# Reaching a target longitudinal speed of sound in HfSiS (P4/nmm) by varying the share of Si replaced by Ge

Which share of Si replaced by Ge gives HfSiS (P4/nmm) a longitudinal speed of sound of 5.001 km/s, within 0.030 km/s? We find out by calculation with PET-OMAD-S in UPET 0.3.1. Only the settings 0, 25, 50, 75 and 100 % are open to us.

First run: at 0 %, the result is 5.565 km/s.

The search starts at the edge of the range of settings. That first value is already too high. So every remaining candidate lies on one side. Next comes 50 %. The result is 5.261 km/s.

By a linear estimate, the target lies at about 93 %. The nearest setting available is 100 %, which yields 5.003 km/s.

This falls within the tolerance. No further runs are needed.

The runs above are summarized in the table below. They appear in the order in which they were made.

```
share replaced (%)  longitudinal speed of sound (km/s)
0                                                5.565
50                                               5.261
100                                              5.003
```